For Ti (P6/mmm), the strain along [11-20] under uniaxial stress is sought at which the volume per atom equals 16.487 Å³ to within 0.006 Å³. The volume per atom is calculated with PET-OMAD-S using UPET 0.3.1. It should be recorded that runs were possible at -0.5, 0, +0.5 and +1 % and at no other settings.

The initial run at 0 % returned 16.452 Å³. The present result is too low, and because stretching a crystal usually gives it more volume, the appropriate side of the range is clear. The next run, at +1 %, returned 16.531 Å³. According to a linear estimate based on the last two runs, the target lies at about +0.44 %. The nearest possible setting is +0.5 %, and it gave 16.489 Å³. The result agrees with the target of 16.487 Å³ within the tolerance, so no further runs are needed. The search took three runs.

The runs described above are listed below in the order in which they were carried out.

| strain (%) | volume per atom (Å³) |
|---|---|
| 0 | 16.452 |
| 1 | 16.531 |
| 0.5 | 16.489 |